We seek, among 9 crystals of space group P-6m2, a crystal whose minimum direct gap is 2.64 eV to within 0.09 eV. Each candidate is calculated in turn using r2SCAN in VASP.

The table lists the known mean atomic mass of every candidate.

| candidate | mean atomic mass (u) |
|---|---|
| CsPbHCO3 | 57.3 |
| Sc2CuAgO4 | 40.7 |
| La2HfSe2N2 | 91.8 |
| Al2GaInS6 | 43.1 |
| Ca3SeS2 | 43.9 |
| Sc5InN6 | 35.3 |
| K3Na3Bi2 | 75.5 |
| K3Li3Bi2 | 69.5 |
| CsCa4AsO3 | 46.2 |

In earlier results for crystals of space group P-6m2, crystals with a higher mean atomic mass mostly have a smaller minimum direct gap. This rule, which applies to crystals of space group P-6m2, directs the search.

1. We begin with CsCa4AsO3 and obtain 2.22 eV.
2. The result is below target, so a lower mean atomic mass is called for. Sc2CuAgO4 has 40.7 u and comes out at 2.58 eV.

The condition is satisfied, and the search is complete after two runs.